Finding the share of Os replaced by Ni for a target lattice parameter a in AlOs (CsCl type)

The goal is the share of Os replaced by Ni at which AlOs (CsCl type) has a lattice parameter a of 2.90 Å, to within 0.01 Å. Runs use rSCAN in VASP 6.6.1. Only the settings 0, 25, 75 and 100 % are available for runs.

A first run at 100 % yields 2.86 Å. 25 % is tried next and gives 2.97 Å. It was the only direction left, because the first run used an extreme setting and its value was too low.

The last two runs, joined by a straight line, point to about 73 %. The closest setting we can use is 75 %, giving 2.90 Å. With this result inside the tolerance, the search is complete.